### Adjusting the strain along [11-20] under uniaxial stress to obtain a chosen uniaxial stress for Li2TaNbO6 (R-3)

The aim of this part is to find the strain along [11-20] under uniaxial stress at which the uniaxial stress of Li2TaNbO6 (R-3) reaches 6.74 GPa, to within 0.60 GPa, using PBE calculations in VASP 6.6.1. Only the settings -3, -1.5, +1.5 and +3 % were available for the runs.

Starting at -1.5 %, the calculation returns -3.30 GPa. It is known that more stretching needs more tensile stress. As the current value was too low, this pointed towards +1.5 %, and that run returned 3.20 GPa. From a linear estimate based on the last two runs, the target should be reached at about +3.1 %. Running at the nearest available setting, +3 %, gives 6.34 GPa. As this falls within the allowed deviation from 6.74 GPa, the search stopped here, having taken three runs in total.